Finding the biaxial strain in the (0001) plane that gives Al2Se3 (R3) a chosen mean nearest-neighbour distance

The question here is at which biaxial strain in the (0001) plane the mean nearest-neighbour distance of Al2Se3 (R3) reaches 2.352 Å, within 0.001 Å. We answer it with calculations using r2SCAN in VASP 6.6.1. Keep in mind that runs exist for 0, +0.75, +1.5 and +2.25 % only.

The search begins with a run at 0 %. The result is 2.348 Å.
At this point the result is too low. It is known that stretching a crystal usually moves its atoms apart. The search therefore continues with +1.5 %, and the value becomes 2.355 Å.
The last two runs, joined by a straight line, point to about +0.86 %. The nearest available setting is +0.75 %. It gives 2.352 Å.
Since this is within the tolerance, the search is complete.